### Finding the pressure at which WSnO5 (Cc) reaches a wanted lattice parameter c

Here I determine the pressure at which WSnO5 (Cc) reaches a lattice parameter c of 5.451 Å, within 0.006 Å, by calculation with PBEsol in SIESTA. I can only carry out calculations at 0, 2, 4 and 6 GPa and at no other setting.

Starting at 0 GPa, I get 5.497 Å. With the value too high, I use the fact that pressure usually shortens the lattice parameters and pick 4 GPa next. This gives 5.439 Å. Between 0 GPa and 4 GPa the result passes the target, so my next run is at 2 GPa. It yields 5.467 Å. Since 2 GPa and 4 GPa are adjacent settings whose results straddle the target of 5.451 Å, and both fall outside the tolerance, no setting succeeds. I report 4 GPa as the closest, with 5.439 Å, and an interpolated estimate of about 3.1 GPa.